**Matching a density within crystals of space group Pm-3n**

We search 12 crystals of space group Pm-3n for a density of 3.792 g/cm³ within 0.300 g/cm³, running PBEsol in VASP 6.6.1 for one candidate after another.

For all candidates, the mean atomic mass is known in advance:

```json
[
  {"candidate": "Be", "mean atomic mass (u)": 9.0},
  {"candidate": "Y", "mean atomic mass (u)": 88.9},
  {"candidate": "Cd", "mean atomic mass (u)": 112.4},
  {"candidate": "Ba", "mean atomic mass (u)": 137.3},
  {"candidate": "Rb", "mean atomic mass (u)": 85.5},
  {"candidate": "Mo3Si", "mean atomic mass (u)": 79.0},
  {"candidate": "Na", "mean atomic mass (u)": 23.0},
  {"candidate": "MgO", "mean atomic mass (u)": 20.2},
  {"candidate": "Ta", "mean atomic mass (u)": 180.9},
  {"candidate": "B", "mean atomic mass (u)": 10.8},
  {"candidate": "In", "mean atomic mass (u)": 114.8},
  {"candidate": "P", "mean atomic mass (u)": 31.0}
]
```

Earlier results for crystals of space group Pm-3n show that those with a higher mean atomic mass mostly have a higher density. This guides the choice of the next candidate.

We start with Cd. Its density comes out as 8.759 g/cm³. Since the value is too high, we choose P, whose mean atomic mass is lower at 31.0 u. The result is 3.690 g/cm³. It is the crystal that was looked for, found after two runs.